The density of ZnHgS2 (Cm) as the biaxial strain in the (010) plane is varied

We want to know the biaxial strain in the (010) plane for which the density of ZnHgS2 (Cm) comes to 6.084 g/cm³ within 0.009 g/cm³. Calculations with PBEsol, carried out in VASP 6.6.1, will tell us. For this task, the runs have been set up at -1.5, -0.75, 0, +0.75 and +1.5 % and at no other settings.

As a starting point we take +0.75 %, and the result is 6.132 g/cm³. Since the value is too high and stretching a crystal usually lowers its density, there is no need to test settings on the other side. The next run, at +1.5 %, produces 6.086 g/cm³. That is close enough to the target of 6.084 g/cm³, and the search stops after two runs.